# The maximum zone-centre phonon frequency without LO shift as a criterion for choosing among crystals of space group R3m

Which of 9 crystals of space group R3m has a maximum zone-centre phonon frequency without LO shift of 666.12 cm⁻¹, within 20.00 cm⁻¹? The maximum zone-centre phonon frequency without LO shift is calculated for one candidate at a time with r2SCAN in the unnamed code.

The table below lists the bulk modulus of each candidate, as known from earlier calculations.

```json
[
  {"candidate": "Hg2TeSe", "bulk modulus (GPa)": 44.16},
  {"candidate": "ZnS", "bulk modulus (GPa)": 78.38},
  {"candidate": "MgAlInO4", "bulk modulus (GPa)": 175.08},
  {"candidate": "Be3CdSeS3", "bulk modulus (GPa)": 77.84},
  {"candidate": "WMoC", "bulk modulus (GPa)": 316.23},
  {"candidate": "ZnBe3Te2S2", "bulk modulus (GPa)": 69.97},
  {"candidate": "TiMoN", "bulk modulus (GPa)": 246.26},
  {"candidate": "ZnTe", "bulk modulus (GPa)": 49.56},
  {"candidate": "HfVWC2", "bulk modulus (GPa)": 250.52}
]
```

Earlier work on crystals of space group R3m shows a common tendency. Those with the higher bulk modulus mostly also have the higher maximum zone-centre phonon frequency without LO shift. The next candidate is chosen with this in mind. Starting with Hg2TeSe, we obtain 158.62 cm⁻¹. Too low a result points to a crystal with a higher bulk modulus. The choice is WMoC, with 316.23 GPa. It yields 654.00 cm⁻¹. With this result the target is met within the tolerance. This crystal is the answer, and the search took two runs.